Using PBEsol in VASP, we look for the strain along [001] under uniaxial stress that brings the volume per atom of NiCu5Sn2 (Pm) to 13.606 Å³, within 0.005 Å³. We can run calculations at -0.8, 0, +0.8 and +1.6 % and at no other settings.

The search begins with a run at 0 %, giving 13.540 Å³. The current value is too low. It is known that stretching a crystal usually gives it more volume, so +0.8 % is the sensible next step. The run at +0.8 % gives 13.576 Å³. Drawing a straight line through the last two results puts the target at roughly +1.47 %. We therefore run at +1.6 %, the closest setting available, and get 13.608 Å³. That is close enough to the target of 13.606 Å³, and the search stops after three runs.

Summary of runs, earliest first:

<table>
<tr><th>strain (%)</th><th>volume per atom (Å³)</th></tr>
<tr><td>0</td><td>13.540</td></tr>
<tr><td>0.8</td><td>13.576</td></tr>
<tr><td>1.6</td><td>13.608</td></tr>
</table>